The search looks among 16 crystals that contain gold for one with an elastic constant C12 of 78.5 GPa, within 5.0 GPa. Candidates are calculated one by one with PBEsol in VASP. Below is the formation energy of each candidate, taken from earlier calculations.

```
candidate     structure  formation energy (eV/atom)
NaAu2       cubic Laves                       -0.32
AuPt               R-3m                        0.03
CdAg2Au           P-3m1                       -0.04
YInAu2          Heusler                       -0.74
Au2Pb       cubic Laves                       -0.06
CaAuSb     half-Heusler                       -0.83
CoAuSn4          P4/mmm                       -0.13
Au3Sn             Fm-3m                       -0.04
Na3AuO            Pm-3m                       -0.78
GaCoAgAu           P4mm                       -0.02
AuIrS2             R-3m                       -0.35
Ba2AuP          Heusler                       -0.89
TiAlAu2         Heusler                       -0.48
Rb2NaAuO         P4/mmm                       -0.68
KAuTe          P6_3/mmc                       -0.63
AlAuS2         P6_3/mmc                       -0.74
```

Among crystals that contain gold, a higher formation energy has mostly gone with a higher elastic constant C12 in earlier results. The search uses this to pick the next candidate.

A first calculation for Na3AuO yields 17.2 GPa.

The target lies above this value, so AuIrS2, at a higher formation energy of -0.35 eV/atom, is calculated next: 78.5 GPa.

This crystal satisfies the target, and no further candidates are needed.